Goal: find, among 10 crystals of space group C2/c, one with a band gap of 2.1 eV (±0.1 eV). Each candidate is calculated in turn with HSE06 in VASP. Geometries come from an earlier relaxation with PBE. The table gives the mean atomic mass, known beforehand for all candidates.

```
candidate  mean atomic mass (u)
RbFeTe2                   99.13
CsFeTe2                  110.99
Li2ZrO3                   25.52
Nb2O5                     37.97
Ag2CO3                    45.96
KFeTe2                    87.54
Li2TiO3                   18.29
AgSbS2                    73.44
CuSbS2                    62.36
Li2PbO3                   44.85
```

For crystals of space group C2/c, previous calculations show mean atomic mass and band gap mostly moving in opposite directions: a higher mean atomic mass, a smaller band gap. The choice follows from that. First candidate Ag2CO3, result 2.9 eV. Above the target. A higher mean atomic mass is tried with AgSbS2 (73.44 u), which gives 2.1 eV. It matches 2.1 eV, which ends the search after two runs.